### Searching crystals of space group P3m1 for a given elastic constant C44

Using PET-OMat-S in UPET, we calculate the elastic constant C44 of 13 crystals of space group P3m1 one after the other until one reaches 25.8 GPa within 5.0 GPa. The following table gives, for every candidate, the volume per atom known from earlier calculations.

```
candidate    volume per atom (Å³)
Mn3Au2PtSb3                  21.7
Mg2HgTe3                     35.3
Zn6TeSe5                     24.6
Hg4Se3S                      29.9
Hf2CrCN2                     11.0
MnCdPI                       24.1
HfTaVC3                      10.9
Al2Ga3BN6                    10.3
SrMg2AsP                     24.5
In3NiAg                      20.6
Al6CoNiCu2                   14.2
Ti2TaCo8Mo                   12.2
Mg2Zn2SeS3                   22.5
```

The choice of the next candidate follows a trend seen in earlier results for crystals of space group P3m1: a larger volume per atom mostly comes with a lower elastic constant C44.

1. We begin with Mn3Au2PtSb3, which gives 15.3 GPa.
2. Too low a value calls for a smaller volume per atom. With 20.6 Å³, In3NiAg fits, and its calculation yields 28.0 GPa.

The result meets the target of 25.8 GPa, so this crystal is the one sought.